This search looks among 13 crystals of three elements for a density of 2.64 g/cm³ within 0.30 g/cm³. Candidates are taken one by one, and each is calculated with PBEsol in GPAW.

The mean atomic mass of each candidate is already known and is listed below.

| candidate | structure | mean atomic mass (u) |
|---|---|---|
| InCuO | Cmme | 64.79 |
| Co2PtRh | P3m1 | 103.96 |
| Mg2PBr | R3m | 39.87 |
| Ga2InSb3 | P3m1 | 103.26 |
| Pb2TeSe | P4/mmm | 155.24 |
| Ni7Si2Ge2 | P3m1 | 55.66 |
| AuSn2Bi | P-3m1 | 160.84 |
| AlAgO2 | Pna2_1 | 41.71 |
| WSiGe2 | P-4m2 | 89.30 |
| Cu2AgBi | F-43m | 110.99 |
| SnSiO4 | Cc | 35.13 |
| V4P2O | P-6m2 | 40.24 |
| In2CdS4 | spinel | 67.18 |

Among crystals of three elements, a higher mean atomic mass has mostly gone with a higher density in earlier results. This guides which candidate to try next. We start with AuSn2Bi, which gives 9.91 g/cm³. This is too high, so we move to a crystal with a lower mean atomic mass: InCuO, with 64.79 u. It gives 6.45 g/cm³. Because the last result is too high, the next choice is Mg2PBr, a crystal with a lower mean atomic mass (39.87 u). It gives 2.46 g/cm³. This matches the target of 2.64 g/cm³ within the tolerance, so this crystal is the one we were looking for, found after three runs.